Tuning the mean nearest-neighbour distance of PbTiO3 (cubic perovskite) by pressure

Exercise: at which pressure does the mean nearest-neighbour distance of PbTiO3 (cubic perovskite) reach 2.106 Å, within 0.002 Å? Calculations with r2SCAN in VASP 6.6.1 answer this. The search is restricted to 0, 4, 8 and 12 GPa, since no other settings can be run.

Run 1, at 0 GPa, gives 2.133 Å.

With the value too high and given that pressure usually brings the atoms closer together, the search moves to 8 GPa. Result: 2.106 Å. This matches 2.106 Å within the tolerance, which ends the search.